## Searching germanium vacancies for a target defect formation energy

There are 16 germanium vacancies to choose from. We want a defect formation energy of 8.27 eV, with a tolerance of 0.30 eV. MACE 0.3.16 computes one candidate at a time with MACE-MPA-0. The outward shift of the neighbours of every candidate is known from earlier calculations. It is shown below.

| candidate | crystal structure | defect | mean outward shift of neighbours (Å) |
|---|---|---|---|
| Ge9Sn | R3m | Ge vacancy (site 3 of 9), cell of 29 atoms | -0.41 |
| Ge2Sn5C3 | P3m1 | Ge vacancy (site 1 of 2), cell of 29 atoms | -0.30 |
| Si11Ge3 | R3m | Ge vacancy (next to 3 Ge and 1 Si), cell of 41 atoms | -0.54 |
| HfGe2 | Cmcm | Ge vacancy (8-fold site), cell of 29 atoms | -0.05 |
| SiGe6 | R-3m | Ge vacancy (site 2 of 6), cell of 55 atoms | -0.34 |
| SiGeSn | P3m1 | Ge vacancy (next to 1 Ge and 3 Sn), cell of 35 atoms | -0.43 |
| MgGa2GeN4 | I-4 | Ge vacancy, cell of 39 atoms | 0.20 |
| SiGeSn2 | P3m1 | Ge vacancy (next to 4 Si), cell of 31 atoms | -0.63 |
| Ge3As4 | P31c | Ge vacancy (site 2 of 2), cell of 27 atoms | -0.63 |
| HfTiGe2O8 | Immm | Ge vacancy, cell of 35 atoms | 0.20 |
| Ge | P6_3/mmc | Ge vacancy (site 1 of 2), cell of 31 atoms | -0.29 |
| Si5Ge5Sn2 | P3m1 | Ge vacancy (site 1 of 5), cell of 35 atoms | -0.24 |
| Si2Ge | P3m1 | Ge vacancy (next to 4 Si), cell of 35 atoms | -0.62 |
| Si7Ge3 | C2 | Ge vacancy (site 2 of 2), cell of 39 atoms | -0.29 |
| Ge7C | P3m1 | Ge vacancy (site 2 of 7), cell of 31 atoms | -0.31 |
| Ti5Ge3 | P6_3/mcm | Ge vacancy, cell of 31 atoms | -0.03 |

For germanium vacancies, outward shifts of the neighbours and defect formation energies mostly rise together in earlier results. So a larger outward shift of the neighbours points to a higher defect formation energy. The choice follows this rule.

We start with the Ge vacancy in Ge. The result is 1.88 eV.

The value is too low. We choose the Ge vacancy in MgGa2GeN4, whose outward shift of the neighbours is larger, at 0.20 Å. It returns 8.42 eV.

The result meets 8.27 eV. So this crystal is the answer.